The task was to identify, among 12 crystals of space group Cmmm, a crystal with a density of states near the Fermi level of 0.21 states/eV per atom ± 0.04 states/eV per atom. I calculated candidates one by one using PBE in Elk 10.4.9. Structural relaxation was done separately, with PBEsol, before these runs. The candidates and their known mean atomic mass are as follows.

| candidate | mean atomic mass (u) |
|---|---|
| Mg2TiB6 | 17.93 |
| NbMo | 94.43 |
| AlCu | 45.26 |
| ZnAl | 46.18 |
| Ti2TaMo3 | 94.09 |
| ZrW | 137.53 |
| AlW | 105.41 |
| NbW | 138.37 |
| TiW | 115.85 |
| Cr2AlB2 | 30.52 |
| VMo3 | 84.70 |
| CuRu | 82.31 |

For crystals of space group Cmmm, earlier results show that a higher mean atomic mass mostly goes with a higher density of states near the Fermi level, and I choose the next candidate on that basis. Starting candidate: NbMo, result 0.61 states/eV per atom. Since the value exceeds the target, I took ZnAl, whose mean atomic mass is lower at 46.18 u. The result was 0.37 states/eV per atom. To bring the value down, I picked Cr2AlB2, with a lower mean atomic mass (30.52 u), and got 0.47 states/eV per atom. Against the rule of thumb, Cr2AlB2 moved away from the target. Since the mean atomic mass does not decide everything, I carried on. To bring the value down, I picked Mg2TiB6, with a lower mean atomic mass (17.93 u), and got 0.22 states/eV per atom. This crystal is the one I was looking for.